Task: among 11 crystals of space group P2_1/m, identify one whose formation energy is −0.80 eV/atom to within 0.04 eV/atom. The formation energy is obtained with rev-vdW-DF2 calculations in CP2K, one crystal at a time.

The candidates are listed below with their mean atomic mass, which is known beforehand.

```
candidate  mean atomic mass (u)
GeSnSeS                   75.59
HfS3                      68.67
ReMoTe4                  132.09
HfTiTeSe3                 98.48
WMoSe3S                   91.46
ZrTiTeSe3                 83.93
TiSnTeSe3                 88.52
TiMoTeSe3                 84.72
ReWS4                     83.05
NbBiTe4                  135.38
ReMoSe4                   99.67
```

Earlier results for crystals of space group P2_1/m show that those with a higher mean atomic mass mostly have a higher formation energy. This guides the choice.

Candidate 1 is TiSnTeSe3, with a formation energy of −0.61 eV/atom. Too high, so ReWS4 is tried next, with its lower mean atomic mass of 83.05 u. Result: −0.78 eV/atom. This crystal therefore meets the requirement, which ends the search.